This entry records the search for a crystal, among 13 crystals of space group Amm2 that contain oxygen, with a band gap of 3.508 eV, within 0.090 eV. The band gap is calculated with PBE in FLEUR, one candidate at a time. The calculations start from structures that had already been relaxed at the PBEsol level.

The values of the mean atomic mass, known beforehand for all candidates, are given in the table below.

```
candidate  mean atomic mass (u)
SrHf2PbO6                    75
RbNbO3                       45
MgZn3O4                      36
KNbO3                        36
KLaTi2O6                     37
ZrTiPb2O6                    65
CaZr2PbO6                    53
Ba2HfTiO6                    60
PbZrO3                       69
BaTi2SnO6                    45
BaHf2PbO6                    80
CaZn2CdO4                    43
PbTiO3                       61
```

For crystals of space group Amm2 that contain oxygen, previous results show a tendency for the band gap to be larger where the mean atomic mass is higher. This is used to guide the search.

1. KLaTi2O6 is taken as the starting candidate, and its band gap is found to be 1.934 eV.
2. Too low. The search turns to ZrTiPb2O6, whose mean atomic mass of 65 u is higher, and finds 2.249 eV.
3. This lies below the target. With its higher mean atomic mass of 75 u, SrHf2PbO6 is calculated next and gives 3.479 eV.

With this result inside the tolerance, the crystal sought has been found after three runs.